### Which of the crystals of space group P3m1 has the required maximum zone-centre phonon frequency without LO shift

Target: a maximum zone-centre phonon frequency without LO shift of 450.0 cm⁻¹, within 20.0 cm⁻¹. Candidates: 11 crystals of space group P3m1. Method: PBEsol in Quantum ESPRESSO, one crystal per run.

From earlier calculations, the bulk modulus of each candidate is already known:

| candidate | bulk modulus (GPa) |
|---|---|
| Si5Sn | 79 |
| ScAlAs2 | 63 |
| ZnBeS2 | 86 |
| ZnCd3TeSe3 | 52 |
| Al4PN3 | 151 |
| GaB2PN2 | 209 |
| SrMg2AsP | 54 |
| TiSi2C3 | 200 |
| Al2GaN3 | 200 |
| TiMoN | 248 |
| ZrNbSi | 128 |

For crystals of space group P3m1, previous results indicate that the maximum zone-centre phonon frequency without LO shift mostly rises with the bulk modulus: a higher bulk modulus tends to mean a higher maximum zone-centre phonon frequency without LO shift. The choice of candidate follows this trend.

First up is ScAlAs2, with a calculated maximum zone-centre phonon frequency without LO shift of 325.4 cm⁻¹.

Too low. We move to a crystal with a higher bulk modulus, namely ZnBeS2 (86 GPa), which gives 567.3 cm⁻¹.

The last two results, joined by a straight line, indicate a bulk modulus of about 75 GPa. The next candidate is therefore Si5Sn, whose bulk modulus of 79 GPa is closest, and the calculation gives 482.5 cm⁻¹.

After three runs, the search stops here without a match. To meet the target of 450.0 cm⁻¹, the bulk modulus would need to lie between 63 GPa and 79 GPa, and no untried candidate has a value in that window. The nearest we came was Si5Sn, with 482.5 cm⁻¹.